Finding a crystal with a chosen band gap among crystals that contain boron

The search looks among 13 crystals that contain boron for one with a band gap of 5.226 eV, to within 0.100 eV. Candidates are calculated one after the other with PBE0@PBE in GPAW. The calculations start from structures that had already been relaxed with rev-vdW-DF2.

The mean atomic mass of each candidate is already known and is listed below:

<table>
<tr><th>candidate</th><th>structure</th><th>mean atomic mass (u)</th></tr>
<tr><td>In3B5N8</td><td>Pmm2</td><td>32</td></tr>
<tr><td>BN</td><td>zinc blende</td><td>12</td></tr>
<tr><td>Al3InB2N6</td><td>Cm</td><td>25</td></tr>
<tr><td>InB2N3</td><td>Fmm2</td><td>30</td></tr>
<tr><td>B8SbN7</td><td>Fmm2</td><td>19</td></tr>
<tr><td>AlB2N3</td><td>Amm2</td><td>15</td></tr>
<tr><td>AlInBN3</td><td>Cmcm</td><td>32</td></tr>
<tr><td>BAs</td><td>P-6m2</td><td>43</td></tr>
<tr><td>B3AsN2</td><td>Cm</td><td>23</td></tr>
<tr><td>AlB5P2N4</td><td>Cm</td><td>17</td></tr>
<tr><td>B2AsN</td><td>P-6m2</td><td>28</td></tr>
<tr><td>GaB3As2N2</td><td>Pmm2</td><td>35</td></tr>
<tr><td>AlBCO</td><td>P3m1</td><td>16</td></tr>
</table>

For crystals that contain boron, earlier results suggest that the band gap is mostly smaller where the mean atomic mass is higher. The choice of candidates follows this trend. The calculation for In3B5N8, the first candidate, gives 2.225 eV. That is too low, so a crystal with a lower mean atomic mass comes next: AlB2N3, whose mean atomic mass is 15 u. It gives 5.194 eV. Since the value is within the tolerance, this crystal is the answer, and no further crystals need to be checked.